**Matching the electron affinity to a target across films with (001) faces**

Among 11 films with (001) faces, which reaches an electron affinity of 3.29 eV to within 0.09 eV? VASP 6.6.1 calculations with r2SCAN, one candidate at a time, will tell.

Earlier calculations give the following band gaps for the candidates.

```
candidate,crystal structure,film,band gap (eV)
Al4GeO8(001),C2/m,7.6 Å,2.541
TlI(001),–,"8 Å, Tl at the surface",3.490
RuS2(001),Pa-3,11.2 Å,1.112
RhAsTe(001),P2_13,6.2 Å,0.458
SrHfO3(001),Pnma,5.7 Å,3.699
Si(001),Ia-3,"13.3 Å, H-capped",0.284
BaCuO2(001),Cmcm,4.0 Å,0.622
Rb2CuBr2Cl2(001),Cmce,7.1 Å,1.056
GaAs(001),Pa-3,3.5 Å,1.938
InCl(001),Cmcm,11.2 Å,1.999
CdO(001),rock salt,11.8 Å,0.196
```

In earlier results for films with (001) faces, band gaps and electron affinities mostly move in opposite directions: a larger band gap, a smaller electron affinity. The selection follows this trend.

First run: RuS2(001), giving 4.05 eV. Above the target. Next is InCl(001), whose band gap is larger at 1.999 eV, with a result of 3.22 eV. This is the crystal that was looked for. Total: two runs.